A search among crystals of three elements for a given shear modulus

Which of 12 crystals of three elements has a shear modulus of 24.52 GPa, within 3.00 GPa? The shear modulus is calculated for one candidate at a time, with PBE in GPAW. Earlier calculations give the volume per atom of each candidate. The table lists these values.

```
candidate         structure  volume per atom (Å³)
Ba3PbTe4              Pm-3m                  42.3
RuMoSi         half-Heusler                  16.3
NbVC2                P4/mmm                  10.3
AlInTe3            P6_3/mmc                  32.3
Al2InSb3               P3m1                  31.9
CsPbF3     cubic perovskite                  23.5
LuAuSn         half-Heusler                  24.6
YHF2                 P4/mmm                  20.1
NiMoSi         half-Heusler                  14.7
ZrTaGe2                Pmmm                  18.1
Al3PN2               Cmc2_1                  13.3
CsLiCl2              P4/nmm                  29.3
```

Among crystals of three elements, a larger volume per atom mostly goes with a lower shear modulus. This follows from earlier results and guides the search.

1. The first candidate is Al3PN2. Its shear modulus comes out at 79.59 GPa.
2. Too high. A crystal with a larger volume per atom is next. CsPbF3 has 23.5 Å³ and gives 15.69 GPa.
3. Joining the last two results by a straight line points to a volume per atom near 22.1 Å³. YHF2 is nearest among those left, with 20.1 Å³, and gives 25.20 GPa.

This crystal is the one we looked for. The search ends here.